From 8 crystals of space group R-3c that contain oxygen, a crystal is to be identified whose band gap is 5.73 eV, within 0.10 eV. The band gap is obtained one candidate at a time from SCAN calculations in VASP 6.6.1. Prior to the calculations, each crystal structure had been relaxed with r2SCAN. The following table gives the mean atomic mass of all candidates, as known beforehand.

| candidate | mean atomic mass (u) |
|---|---|
| SrCO3 | 29.53 |
| MgCO3 | 16.86 |
| NiCO3 | 23.74 |
| GaInO3 | 46.51 |
| CaCO3 | 20.02 |
| NiBiO3 | 63.13 |
| ScInO3 | 41.55 |
| Ga2O3 | 37.49 |

Among crystals of space group R-3c that contain oxygen, the band gap has in earlier results mostly fallen as the mean atomic mass rises, and the search is guided accordingly. Starting with ScInO3, the calculated band gap is 2.48 eV. The value is too low. Taking MgCO3 next, whose mean atomic mass is 16.86 u and thus lower, gives 5.71 eV. The search is thus complete: this crystal meets the requirement within the tolerance.